## Selecting from crystals that contain aluminium by formation energy

The aim is to find, among 13 crystals that contain aluminium, a crystal whose formation energy is -2.5681 eV/atom to within 0.1000 eV/atom. The formation energy was computed with SevenNet-0 in SevenNet 0.13.0, one candidate at a time. For each candidate, the volume per atom is already known from earlier calculations, as listed below.

| candidate | volume per atom (Å³) |
|---|---|
| AlIn2SbAs2 (Imm2) | 29.6 |
| Ti2AlAgO6 (P4/mmm) | 11.2 |
| Al2Ga3Sb4As (Imm2) | 28.7 |
| Ba3Al2SnO8 (Cm) | 14.4 |
| YTiAl2O6 (P-3m1) | 11.0 |
| Al2GaBSb4 (P3m1) | 26.8 |
| YAl3O6 (R3) | 9.9 |
| Al2Mo5 (R-3m) | 15.6 |
| Al5InSbAs4P (Cm) | 24.8 |
| AlInCu2Sn2O8 (C2/m) | 12.3 |
| ScAlN2 (Cm) | 10.2 |
| Al4SbAs2P (P3m1) | 24.3 |
| AlBAsN (P3m1) | 12.6 |

In earlier results for crystals that contain aluminium, the volume per atom and the formation energy mostly rise together, so that a larger volume per atom goes with a higher formation energy. We use this to pick candidates.

We started with Al2Mo5, which gives -0.1239 eV/atom.

This is above the target, so we turned to YAl3O6, whose volume per atom of 9.9 Å³ is smaller. Its result is -3.1025 eV/atom.

A linear estimate from the last two results places the target near a volume per atom of 10.9 Å³. The closest remaining candidate is YTiAl2O6, at 11.0 Å³, which gives -3.0415 eV/atom.

Since the result is too low, we moved to a larger volume per atom and calculated Ba3Al2SnO8 (14.4 Å³), obtaining -2.5168 eV/atom.

The search is complete: this is the crystal being looked for.